Selecting by mean nearest-neighbour distance from a set of crystals that contain aluminium

The task is to find, among 9 crystals that contain aluminium, one whose mean nearest-neighbour distance is 2.727 Å to within 0.010 Å. Each candidate is calculated in turn with r2SCAN in the unnamed plane-wave code. For each candidate, the mean atomic mass is known in advance. It is listed here.

```
candidate   structure  mean atomic mass (u)
Al3Co2Ru       P4/mmm                  50.0
AlGaAg2S4        P3m1                  55.1
AlCuAg2         I-4m2                  76.6
Al6As5P            Cm                  47.3
AlGaIn2Sb4       P3m1                 101.7
AlCuPt2          P3m1                 120.2
ZnAlSbTe          R3m                  85.4
AlCuSn           Ima2                  69.7
Al4SiSnO10       Amm2                  25.9
```

We can be guided by a trend seen before in crystals that contain aluminium: those with a higher mean atomic mass mostly have a larger mean nearest-neighbour distance. Our first choice is Al4SiSnO10, which gives 1.822 Å. The result is below the target. The next candidate should have a higher mean atomic mass, so we take AlGaIn2Sb4 (101.7 u) and obtain 2.726 Å. The result fits the target of 2.727 Å, so this is the crystal we wanted. In all, the search took two runs.